## Which of the crystals that contain zirconium has the wanted formation energy

Here is a search problem. Which of these 12 crystals that contain zirconium has a formation energy of −1.3319 eV/atom to within 0.1000 eV/atom? We answer it with VASP 6.6.1 at the PBE level, one candidate after another. The table below lists the mean nearest-neighbour distance of each candidate, known from earlier calculations.

<table>
<tr><th>candidate</th><th>mean nearest-neighbour distance (Å)</th></tr>
<tr><td>MgZr2TiBi2 (Immm)</td><td>2.992</td></tr>
<tr><td>Zr2NbMoC4 (R3m)</td><td>2.266</td></tr>
<tr><td>Sr2Zr2As3Cl3 (Amm2)</td><td>2.763</td></tr>
<tr><td>ZrTiO4 (Pmmm)</td><td>2.022</td></tr>
<tr><td>ZrTiPb2O6 (Amm2)</td><td>2.026</td></tr>
<tr><td>Zr4Mo2NO (P-3m1)</td><td>2.452</td></tr>
<tr><td>ZrVSi2 (Pmmm)</td><td>2.653</td></tr>
<tr><td>Zr2HfTiSe8 (I-42m)</td><td>2.586</td></tr>
<tr><td>ZrHfGe2O8 (Pmmm)</td><td>1.989</td></tr>
<tr><td>ZrHf3O8 (C2/c)</td><td>2.063</td></tr>
<tr><td>Sr2ZrHfO6 (Pmna)</td><td>2.182</td></tr>
<tr><td>La2ZrS2N2 (P-6m2)</td><td>2.515</td></tr>
</table>

This trend holds for crystals that contain zirconium in earlier results: a larger mean nearest-neighbour distance mostly comes with a higher formation energy. It helps us decide which candidate to try. As a first try we take Zr2HfTiSe8. The calculated formation energy is −1.0131 eV/atom. Since the result exceeds the target, the next candidate has a smaller mean nearest-neighbour distance. This is La2ZrS2N2 (2.515 Å), which gives −1.3966 eV/atom. This crystal fits the target, and the search is done.